The question in this part is which of 15 crystals of three elements has a formation energy of −1.3217 eV/atom, within 0.1000 eV/atom, where the formation energy is calculated for one candidate at a time with LDA in SIESTA 5.4.2. Earlier calculations provide the mean nearest-neighbour distance of all the candidates, and these values are collected in the following table.

```json
[
  {"candidate": "Zn4SeS3", "structure": "Amm2", "mean nearest-neighbour distance (Å)": 2.30},
  {"candidate": "Pb6TeSe5", "structure": "P-6m2", "mean nearest-neighbour distance (Å)": 2.99},
  {"candidate": "NaBO2", "structure": "I-42d", "mean nearest-neighbour distance (Å)": 1.67},
  {"candidate": "WSbI", "structure": "P-6m2", "mean nearest-neighbour distance (Å)": 2.79},
  {"candidate": "AgBO2", "structure": "I-42d", "mean nearest-neighbour distance (Å)": 1.71},
  {"candidate": "SiSbCl", "structure": "P3m1", "mean nearest-neighbour distance (Å)": 2.67},
  {"candidate": "Ti3Al4Ni2", "structure": "C222", "mean nearest-neighbour distance (Å)": 2.51},
  {"candidate": "PdPtSi", "structure": "P-62m", "mean nearest-neighbour distance (Å)": 2.43},
  {"candidate": "LiGaGe", "structure": "P6_3mc", "mean nearest-neighbour distance (Å)": 2.57},
  {"candidate": "NiCu2Ag", "structure": "P4/mmm", "mean nearest-neighbour distance (Å)": 2.56},
  {"candidate": "Sc4AlN5", "structure": "C2/m", "mean nearest-neighbour distance (Å)": 2.15},
  {"candidate": "HfTi3Si4", "structure": "Pm", "mean nearest-neighbour distance (Å)": 2.48},
  {"candidate": "ZnSiSb2", "structure": "P3m1", "mean nearest-neighbour distance (Å)": 2.58},
  {"candidate": "GaIn5N6", "structure": "P3m1", "mean nearest-neighbour distance (Å)": 2.09},
  {"candidate": "LiCu3O2", "structure": "R-3m", "mean nearest-neighbour distance (Å)": 1.78}
]
```

For crystals of three elements, earlier results indicate that a larger mean nearest-neighbour distance usually goes together with a higher formation energy. This helped in deciding which candidate to try.

Starting with LiCu3O2, the formation energy comes out as −0.9021 eV/atom. The value is above the target, so the search moves to a candidate with a smaller mean nearest-neighbour distance. This is NaBO2, whose mean nearest-neighbour distance is 1.67 Å, and it gives −2.6232 eV/atom. Drawing a straight line through the last two results, the target would be reached at a mean nearest-neighbour distance of about 1.75 Å, so the nearest remaining candidate, AgBO2 (1.71 Å), was calculated next and gives −1.7732 eV/atom. After three runs, the search ends without a match. Judging from the results so far and the rule that guided the search, the crystal we are looking for should have a mean nearest-neighbour distance between 1.71 Å and 1.78 Å, yet none of the candidates still untried falls in that range. The closest result came from LiCu3O2, with −0.9021 eV/atom.